### Which of the crystals that contain oxygen meets a target shear modulus

This search looks for a shear modulus of 33.6 GPa, within 2.0 GPa, among 15 crystals that contain oxygen, calculating one candidate at a time with MACE-MPA-0 in MACE.

For each candidate, the volume per atom from earlier calculations is as follows:

```json
[
  {"candidate": "Ta2CuHgO6", "structure": "R32", "volume per atom (Å³)": 12.3},
  {"candidate": "Nd2AlGaO6", "structure": "R-3", "volume per atom (Å³)": 11.3},
  {"candidate": "ZnCdSnO4", "structure": "Imma", "volume per atom (Å³)": 13.3},
  {"candidate": "Lu4Y2O9", "structure": "R3", "volume per atom (Å³)": 13.1},
  {"candidate": "CuSnO2", "structure": "Pm", "volume per atom (Å³)": 13.7},
  {"candidate": "YNbSi2O8", "structure": "I-4m2", "volume per atom (Å³)": 11.5},
  {"candidate": "Ga2Ge2O7", "structure": "C2/c", "volume per atom (Å³)": 12.5},
  {"candidate": "MgZn4Cd3O8", "structure": "Pm", "volume per atom (Å³)": 14.0},
  {"candidate": "TiSi2CO8", "structure": "C2", "volume per atom (Å³)": 12.8},
  {"candidate": "TiNbPb2O6", "structure": "Pmm2", "volume per atom (Å³)": 13.7},
  {"candidate": "FeCuP2O7", "structure": "C2", "volume per atom (Å³)": 11.5},
  {"candidate": "Si3Ge2O10", "structure": "C2", "volume per atom (Å³)": 22.1},
  {"candidate": "Sr2RuPbO6", "structure": "P4/mmm", "volume per atom (Å³)": 14.3},
  {"candidate": "Zn3HgO4", "structure": "P3m1", "volume per atom (Å³)": 13.7},
  {"candidate": "AuAsO2", "structure": "R-3m", "volume per atom (Å³)": 15.1}
]
```

For crystals that contain oxygen, earlier results show volume per atom and shear modulus mostly moving in opposite directions. A larger volume per atom therefore points to a lower shear modulus.

The first run, on MgZn4Cd3O8, yields 28.6 GPa. Too low, so the search moves to a smaller volume per atom and takes ZnCdSnO4 (13.3 Å³), which yields 49.7 GPa. This is too high, so the next candidate has a larger volume per atom: CuSnO2, at 13.7 Å³. It gives 32.9 GPa. With this result, the crystal sought is found after three runs.